Finding the biaxial strain in the (001) plane that gives TiO2 (C2/m) a target volume per atom

Question: at which biaxial strain in the (001) plane does the volume per atom of TiO2 (C2/m) reach 11.7 Å³, within 0.1 Å³? Calculations with Buckingham in LAMMPS 22 Jul 2025 answer it. Runs are available only at -3, -1.5, 0, +1.5 and +3 %.

The first run is at 0 %. It gives 11.9 Å³.

Current value: too high. It is known that stretching a crystal usually gives it more volume. That points to -1.5 %, which gives 11.7 Å³. That is close enough to 11.7 Å³. Search done after two runs.